This entry follows a search among 10 crystals that contain indium for a band gap of 0.67 eV, to within 0.08 eV. Each candidate was calculated in turn with RPBE in VASP. Structures were relaxed with PBE first, and the properties were then calculated on those fixed structures with a different method.

The table below gives the mean atomic mass of each candidate, which is known beforehand.

| candidate | mean atomic mass (u) |
|---|---|
| In2O3 (R-3c) | 56 |
| InAlSb2 (R3m) | 96 |
| Sc2Al4GaInO12 (P-1) | 29 |
| AlGaIn2Se6 (R3) | 80 |
| Al2In6SbN7 (Cm) | 60 |
| AlGaIn2O6 (R3) | 42 |
| InCoCu (P3m1) | 79 |
| InN (zinc blende) | 64 |
| InBi2N3 (I4/mmm) | 96 |
| AlGaIn2N4 (Cm) | 48 |

Among crystals that contain indium, a higher mean atomic mass has mostly gone with a smaller band gap in earlier results, and the search uses this.

1. A first calculation for AlGaIn2Se6 yields a band gap of 0.00 eV.
2. The result lies below the target. We therefore moved to a lower mean atomic mass and tried InN (64 u), which gives 0.00 eV.
3. Since the value is too low, the next candidate should have a lower mean atomic mass. That is AlGaIn2N4, at 48 u, and it yields 0.62 eV.

This crystal meets the target of 0.67 eV and is the one we wanted. The search took three runs.